## Ionisation energy among films with (11-20) faces

The target is an ionisation energy of 4.779 eV, within 0.200 eV. The candidates are 10 films with (11-20) faces. They are calculated one after the other with WC in SIESTA 5.4.2.

For each candidate, the band gap is known from earlier calculations. The table shows these values.

| candidate | crystal structure | film | band gap (eV) |
|---|---|---|---|
| LuF3(11-20) | P-3m1 | 7.7 Å | 6.61 |
| SiGe2Sn(11-20) | R3m | 8.2 Å, H-capped | 1.04 |
| Si7C(11-20) | P3m1 | 9.1 Å | 0.44 |
| Mg2Zn2SeS3(11-20) | P3m1 | 3.9 Å | 3.04 |
| AgInTe2(11-20) | R3m | 7.0 Å | 0.34 |
| Sn2SbCl(11-20) | R-3m | 4.5 Å | 0.20 |
| AlInAs2(11-20) | R3m | 8.4 Å | 1.20 |
| CsBiF6(11-20) | – | 8 Å, F at the surface | 2.60 |
| Li2ZnCdP2(11-20) | R3m | 8.4 Å | 1.26 |
| CsBiHF5(11-20) | – | 8 Å, H at the surface | 3.24 |

Earlier work on films with (11-20) faces links band gap to ionisation energy. A larger band gap mostly comes with a higher ionisation energy. The choice of candidates follows this.

The search begins with CsBiF6(11-20). The result is 9.300 eV. Too high. Next comes Sn2SbCl(11-20), whose band gap is smaller at 0.20 eV. Its result is 4.308 eV. A linear estimate from the last two results points to a band gap of about 0.43 eV. The closest candidate left is Si7C(11-20), with 0.44 eV. Its result is 4.831 eV. Its result lies within the tolerance of the target value, 4.779 eV. This crystal is the one sought.